**Reaching a target uniaxial stress in WMo3Te2Se6 (P3m1) by varying the strain along [1-100] under uniaxial stress**

The question: at which strain along [1-100] under uniaxial stress does the uniaxial stress of WMo3Te2Se6 (P3m1) reach 2.1 GPa, within 0.3 GPa? Calculations with rev-vdW-DF2 in VASP 6.6.1 answer it. Only the settings -2, -1, +1 and +2 % are open to us.

The search starts at -1 %, which gives -1.6 GPa. So far the value is too low. We know that more stretching needs more tensile stress. The search therefore moves to +2 %. The result is 2.9 GPa. A straight line through the last two runs reaches the target at about +1.5 %. The nearest available setting is +1 %. It gives 1.5 GPa. Consider the neighbours +1 % and +2 %. One result lies below 2.1 GPa, the other above. Both lie outside the tolerance. The closer of the two is +1 %, at 1.5 GPa. Drawing a straight line between them gives about +1.4 % for the target.